The task is to pick out, from 11 crystals that contain sulfur, a crystal whose maximum atomic spin moment is 1.0 μB within 0.2 μB. Each candidate is calculated in turn with PBE+U, using VASP.

Here is the volume per atom of each candidate, as known from earlier calculations:

```
candidate  structure  volume per atom (Å³)
Mn2FeSO7          Cm                  12.7
Li2MnS2O8     P2_1/c                  12.6
Ni2S3O9       P6_3/m                  14.3
RbCrS2O6      P6_3mc                  16.2
Mn2SO4          Pnma                  14.5
VSO5            Pnma                  12.4
CrCuSO5         C2/m                  12.6
RbGdSiS4        P2_1                  27.0
RbVS2O7           P1                  15.8
RbGd2CuS4       Cmcm                  24.4
GdScS3          Pnma                  21.8
```

The choice was guided by earlier results for crystals that contain sulfur, where those with a larger volume per atom mostly had a larger maximum atomic spin moment.

First came RbVS2O7. Its maximum atomic spin moment came out at 1.9 μB. The value is too high, so the next choice was Ni2S3O9, whose volume per atom is smaller at 14.3 Å³. It came out at 1.8 μB. Since the result is above the target, I moved to a smaller volume per atom and took VSO5 (12.4 Å³), which gave 1.1 μB. That matches the target of 1.0 μB within the tolerance, so this is the crystal I was looking for. It took three runs to find it.